## Which of the films with (111) faces that contain fluorine has the wanted minimum direct gap?

This search looks among 9 films with (111) faces that contain fluorine for a minimum direct gap of 1.45 eV within 0.20 eV. Candidates are taken one by one, and each is calculated with PBEsol in GPAW 26.7.0.

Earlier calculations provide the mean nearest-neighbour distance of all candidates, listed here.

| candidate | crystal structure | film | mean nearest-neighbour distance (Å) |
|---|---|---|---|
| Sr3Cl2F4(111) | – | 10 Å, Cl at the surface | 2.5685 |
| CaF2(111) | fluorite | 15.6 Å | 2.3427 |
| Si3F(111) | – | 9 Å, H-capped, F at the surface | 1.9885 |
| SnF2(111) | fluorite | 10.0 Å | 2.3748 |
| SrF2(111) | fluorite | 16.6 Å | 2.4846 |
| Ge4F(111) | – | 13 Å, H-capped, F at the surface | 2.1751 |
| Si4F(111) | – | 13 Å, H-capped, F at the surface | 2.0603 |
| CaClF(111) | – | 8 Å, F at the surface | 2.7776 |
| PbF2(111) | fluorite | 17.0 Å | 2.4818 |

We can use a trend from earlier results for films with (111) faces that contain fluorine: those with a larger mean nearest-neighbour distance mostly show a larger minimum direct gap.

CaClF(111) is the first candidate. Its result is 5.02 eV.

The result lies above the target, so we pick SnF2(111), whose mean nearest-neighbour distance of 2.3748 Å is smaller. Its result is 3.08 eV.

From a straight line through the two most recent results, the target corresponds to a mean nearest-neighbour distance of about 2.0364 Å. The closest remaining crystal is Si4F(111) (2.0603 Å), with a result of 1.42 eV.

That is within the tolerance, so the search ends with this crystal.